# Tuning the Fermi velocity of ZrNbN2 (P4/mmm) by biaxial strain in the (110) plane

We search for the biaxial strain in the (110) plane that brings the Fermi velocity of ZrNbN2 (P4/mmm) to 8.007 ×10⁵ m/s ± 0.030 ×10⁵ m/s, using PBEsol in GPAW. The geometries come from a prior relaxation with PBE. The accessible settings are limited to -3.6, -2.4, -1.2 and 0 %.

At -2.4 %, the first calculation yields 8.487 ×10⁵ m/s. The value is too high, but a single point gives no direction. At 0 % the result is 7.992 ×10⁵ m/s.

The tolerance is met, and the search concludes. Interpolation between the runs puts the exact value of 8.007 ×10⁵ m/s at about -0.07 %.